Using PBEsol in VASP, we go through 16 films that contain cadmium one at a time, looking for an electron affinity of 4.3 eV within 0.1 eV. We start from known values. Earlier calculations give the following mean nearest-neighbour distances:

| candidate | crystal structure | film | mean nearest-neighbour distance (Å) |
|---|---|---|---|
| HgCdTe2(11-20) | R3m | 4.6 Å | 2.7428 |
| MgCd3O4(010) | Amm2 | 8.7 Å | 2.0460 |
| MgCd2Te3(010) | Imm2 | 13.7 Å | 2.7730 |
| ZnCdO2(010) | Pmc2_1 | 18.0 Å | 2.0107 |
| ZnCdTeSe(11-20) | R3m | 4.3 Å | 2.4766 |
| ZnCdAsI(11-20) | R3m | 6.6 Å | 2.4892 |
| Mg4CdO5(10-10) | – | 14 Å, Cd at the surface | 1.9804 |
| Mg3Zn2CdTe6(10-10) | P31m | 13.4 Å | 2.6682 |
| MgCd4Se4S(100) | Imm2 | 8.5 Å | 2.5408 |
| CdTe(110) | zinc blende | 13.8 Å | 2.7787 |
| CdGeAsP(11-20) | R3m | 4.1 Å | 2.3324 |
| Cd5SeS4(100) | Imm2 | 6.2 Å | 2.4873 |
| CdHgS2(100) | Pca2_1 | 7.2 Å | 2.4513 |
| CdBiS2Cl(001) | Pnma | 18.8 Å | 2.5746 |
| CaCd2Sb2(0001) | – | 8 Å, Cd at the surface | 2.8453 |
| BaCdSbF(100) | P4/nmm | 9.1 Å | 2.6816 |

For films that contain cadmium, earlier results suggest a simple rule: a larger mean nearest-neighbour distance mostly means a smaller electron affinity. We follow it here.

We begin with Mg3Zn2CdTe6(10-10), which gives 3.6 eV.

Since the result is below the target, we pick CdHgS2(100), with a smaller mean nearest-neighbour distance of 2.4513 Å. Result: 4.6 eV.

The last two results, joined by a straight line, suggest a mean nearest-neighbour distance of about 2.5164 Å. Nearest among the rest is MgCd4Se4S(100) with 2.5408 Å, and it comes out at 4.3 eV.

That matches 4.3 eV within the tolerance, so this crystal is our answer.